Task: find the strain along [001] under uniaxial stress at which the density of LaIr2Si2 (P4/nmm) reaches 10.771 g/cm³, within 0.006 g/cm³. Calculations use PBE in VASP. Only -1, 0, +1 and +2 % are available as settings for the runs.

At +2 %, the first calculation yields 10.728 g/cm³.

Status: the value is too low. It is known that stretching a crystal usually lowers its density. Setting 0 % lies on the side this indicates, and its result is 10.807 g/cm³.

A straight line through the two latest points meets the target near +0.9 %, so +1 % is chosen. Result: 10.768 g/cm³.

That meets the target of 10.771 g/cm³ within the set tolerance, so no further runs are needed.